## Finding the pressure that gives CaZn2P2 (P-3m1) the wanted band gap

At which pressure does the band gap of CaZn2P2 (P-3m1) reach 0.594 eV, within 0.010 eV? I answer this question with LDA calculations in CP2K. The settings at which I am able to carry out runs are 0, 5, 10 and 20 GPa.

My first run is at 0 GPa. The result is 0.653 eV. Since I began at an extreme setting and the value was too high, every remaining candidate lies on one side of it. I therefore move to 10 GPa and obtain 0.547 eV. The linear estimate from the last two runs puts the target at about 5.6 GPa. The nearest setting I can use is 5 GPa, and there I get 0.597 eV. This result lies within the tolerance of the target value, so no further run is needed.